## Searching among crystals that contain silicon for a chosen band gap

We want to find, among 8 crystals that contain silicon, one whose band gap is 3.9 eV to within 0.2 eV. Each candidate is calculated in turn with PBEsol in GPAW 26.7.0 with local orbitals. The geometries used here come from an earlier relaxation with HSE06.

We already know the mean atomic mass of every candidate, as the table below shows.

```
candidate          mean atomic mass (u)
CuAgHgSiSe4 (I-4)                  89.5
ZnCuAgSiSe4 (I-4)                  72.6
SiGeN2O (Cc)                       28.9
BeAg2SiS4 (I-4)                    47.6
SiN2 (Pa-3)                        18.7
BeAg2SiS4 (C2)                     47.6
BeAg2SiS4 (P1)                     47.6
SiO2 (rutile)                      20.0
```

For crystals that contain silicon, a higher mean atomic mass mostly goes with a smaller band gap, as earlier results show. We use this to choose among the candidates. The first candidate is ZnCuAgSiSe4, and its band gap comes out as 0.3 eV. The value lies below the target, so the next candidate should have a lower mean atomic mass. We choose SiGeN2O (28.9 u) and obtain 3.9 eV. This crystal is the one we were looking for, found after two runs.